### Identifying, among crystals that contain aluminium, a crystal of given minimum direct gap

The task is to find which of 10 crystals that contain aluminium has a minimum direct gap of 1.07 eV, within 0.20 eV. The minimum direct gap is calculated for one candidate at a time with PW91 in VASP. Geometries were taken from a prior relaxation with PBE. For each candidate, the mean atomic mass is known in advance. The values are as follows.

| candidate | structure | mean atomic mass (u) |
|---|---|---|
| AlBN2 | P3m1 | 16 |
| Al2O3 | C2/m | 20 |
| LuYAl2O6 | P4/mmm | 41 |
| Al2GaInSb4 | P-4m2 | 91 |
| Al3SbAs2 | Imm2 | 59 |
| Al2GaInN4 | P-4m2 | 37 |
| Ga3AlAs4 | Cm | 67 |
| AlGa3B2P6 | Cm | 37 |
| YAlO3 | cubic perovskite | 33 |
| LaAlO3 | I4/mcm | 43 |

Among crystals that contain aluminium, a higher mean atomic mass has in earlier results mostly gone with a smaller minimum direct gap, and the choice is made accordingly.

1. The search begins with Al2O3, which gives 4.72 eV.
2. The result is too high. The next candidate therefore has a higher mean atomic mass: Ga3AlAs4, at 67 u, which gives 0.42 eV.
3. From the last two results, a linear estimate locates the target at a mean atomic mass of about 60 u. Al3SbAs2, at 59 u, is the closest candidate left and gives 1.17 eV.

The value is within the tolerance of the target, so this is the crystal that was looked for, and three runs were needed.